For IrMo (Pmma), the question is which strain along [010] under uniaxial stress gives a volume per atom of 15.071 Å³, within 0.006 Å³. Calculations with SevenNet-0, run in SevenNet, are used to answer it. The data set covers the settings -2, -1, 0, +1 and +2 % and no others.

A first calculation at 0 % yields 15.037 Å³. The value so far is too low. Since stretching a crystal usually gives it more volume, the next setting to try is +2 %, which gives 15.089 Å³.

Drawing a straight line through the last two points gives about +1.3 % for the target. The nearest setting we can use is +1 %. It gives 15.067 Å³. The value is within the tolerance, which completes the search after three runs.